The search covered 13 crystals of space group P3m1, and the aim was an elastic constant C11 of 544 GPa, within 20 GPa. The elastic constant C11 was obtained for each candidate in turn with PBEsol in the unnamed plane-wave code.

The volume per atom of each candidate was known from earlier calculations and is listed in the following table.

| candidate | volume per atom (Å³) |
|---|---|
| Mg2ZnCdS4 | 22.24 |
| TaSiC2 | 12.15 |
| ZnCd5Se3S3 | 25.39 |
| ScAl2InN4 | 12.59 |
| Zn4TeSe2S | 22.88 |
| NbMoSiC | 12.95 |
| B3Sb2As | 16.36 |
| HfMoCO | 11.17 |
| Rb2KTaNb2O9 | 13.11 |
| Al2CuAg | 14.97 |
| AlCuIrRu | 13.36 |
| HfWCN | 11.01 |
| Hf2WCN2 | 11.23 |

Among crystals of space group P3m1, a larger volume per atom had mostly gone with a lower elastic constant C11 in earlier results. The choice of candidates followed this trend.

The first candidate was Al2CuAg, whose elastic constant C11 came out at 147 GPa.

Since the result was too low, the search moved to HfWCN, a crystal with a smaller volume per atom of 11.01 Å³. Its value was 565 GPa.

A straight line through the two most recent results met the target at a volume per atom of about 11.21 Å³. Since Hf2WCN2 came nearest with 11.23 Å³, it was taken next and gave 543 GPa.

The crystal examined last was accordingly the one being looked for.